Finding the share of S replaced by Se at which CuInS2 (P-4m2) reaches a wanted median optical transition energy

Here I determine the share of S replaced by Se at which CuInS2 (P-4m2) reaches a median optical transition energy of 5.55 eV, within 0.05 eV, by calculation with r2SCAN (shifted to the B3LYP gap) in VASP 6.6.1. The settings available to me are 0, 12.5, 62.5 and 87.5 %, and nothing in between.

I start at 87.5 %, which gives 5.37 eV. I began with the setting at the end of the range. The value there is too low, so the remaining candidates all lie on one side, and I continue with 12.5 %, which gives 6.22 eV.

A straight line through the last two runs reaches the target at about 72 %. The nearest available setting is 62.5 %, which gives 5.58 eV. This is within the tolerance, so the search ends here after three runs.